To find the biaxial strain in the (10-10) plane that gives TaVMo2C4 (R3m) a volume per atom of 10.3 Å³ within 0.1 Å³, I ran a series of PBE calculations with VASP. I could run the calculations only at the following settings: -4.5, -3, -1.5 and 0 %.

The first run, at -3 %, gave 9.9 Å³. The last result was too low, and because stretching a crystal usually gives it more volume, the following run used 0 %. It returned 10.3 Å³. The result meets the target of 10.3 Å³ within the tolerance, which ended the search after two runs.